### Setting the lattice parameter a of AlSb (zinc blende) by varying the share of Sb replaced by As

The aim is the share of Sb replaced by As at which AlSb (zinc blende) has a lattice parameter a of 6.150 Å, to within 0.020 Å. Calculations use PBEsol in Quantum ESPRESSO. The available settings are 0, 25, 50, 75 and 100 %. No other setting can be run.

First, 75 %: the run gives 5.799 Å. The value is too low. One run gives no direction, so the next run is at 25 %, giving 6.036 Å. A straight line through the last two runs reaches the target at about 1 %. The nearest available setting, 0 %, gives 6.154 Å. Since the result is within the tolerance, the search ends.